Using PBEsol in SIESTA, I searched for the biaxial strain in the (110) plane at which Sr2ZrSnO6 (P4/m) has a density of 5.87 g/cm³, within 0.01 g/cm³. My runs can be set up at -1, -0.5, 0, +0.5 and +1 % and nowhere else.

The first run, at +0.5 %, gives 5.83 g/cm³.

So far the value is too low. Since stretching a crystal usually lowers its density, I moved to 0 %, which gives 5.87 g/cm³. I accepted this value, since it lies within the tolerance, and made no further runs.